### Data on Sr2TiSnO6 (P4/mmm): band gap versus shear strain between [110] and [001]

This section follows a search for the shear strain between [110] and [001] that brings the band gap of Sr2TiSnO6 (P4/mmm) to 2.510 eV, with a tolerance of 0.006 eV, based on PBE runs in VASP. Runs are available at 0, +2.25, +4.5 and +6.75 % and at no other settings, which means the setting in question can only be one of these.

A first calculation at 0 % yields 2.622 eV. The first run sat at one end of the available settings, and its value came out too high. That left settings on one side only, so the search moved to +4.5 %, which gave 2.571 eV. Since the step was in the right direction yet too small, the next setting, +6.75 %, lies further on. It gives 2.509 eV. This satisfies the tolerance, and the search is complete.

The table below lists every run described above, in the order in which it was carried out.

| strain (%) | band gap (eV) |
|---|---|
| 0 | 2.622 |
| 4.5 | 2.571 |
| 6.75 | 2.509 |